I look for the pressure that gives P (Pa-3) a density of 3.80 g/cm³, within 0.01 g/cm³. Method: r2SCAN+D3(BJ), run in GPAW. The available settings are 0, 1.5, 3, 4.5 and 6 GPa, and nothing in between.

I start at 0 GPa. It gives 1.49 g/cm³. So far the result is too low. I know that pressure raises the density. That points to 1.5 GPa, and there I got 3.69 g/cm³. Still short of the target. I move further, to 4.5 GPa: 3.77 g/cm³. Drawing a straight line through the last two results, I expect the target at about 5.6 GPa. At 6 GPa, the nearest setting, the result is 3.80 g/cm³. This result is within the tolerance, so no further runs are needed.